Here the task is to find which share of Ge replaced by Sn gives Ni2Pd4Ge3 (Amm2) a mean nearest-neighbour distance of 2.476 Å, within 0.002 Å, and r2SCAN calculations in VASP 6.6.1 do the work. What we have to work with is a fixed set of settings, namely 0, 33.3, 66.7 and 100 %.

The first run is at 100 %, and it comes out at 2.610 Å. The first run lay at the limit of the available settings, and its value is too high. Of the settings left, 33.3 % is taken next. The result is 2.475 Å. This lands close enough to 2.476 Å, so we are done after two runs. Exactly 2.476 Å would come at about 33.8 %, interpolating between the runs.